### The pressure at which TiCu (WC type) attains a prescribed density of states near the Fermi level

The question considered here is which pressure brings the density of states near the Fermi level of TiCu (WC type) to 0.95 states/eV per atom, to within 0.01 states/eV per atom. It is answered by calculations in Quantum ESPRESSO with PBEsol. Runs were possible at 0, 2.5, 5, 7.5 and 10 GPa only, and the discussion below is confined to these settings.

The first calculation, at 0 GPa, gives 1.07 states/eV per atom. With the initial run placed at the end of the range and its result lying above the target, every remaining candidate setting lies on a single side. Of these, 2.5 GPa is taken next, and it gives 1.03 states/eV per atom. Linear estimation from the two latest runs suggests a setting of about 7.5 GPa. The nearest available choice, 7.5 GPa, is calculated next and yields 0.97 states/eV per atom. A straight line through the last two results reaches the target at about 9.2 GPa. The nearest available setting is 10 GPa, which gives 0.94 states/eV per atom. This is sufficiently close to the target value of 0.95 states/eV per atom, and the search ends here.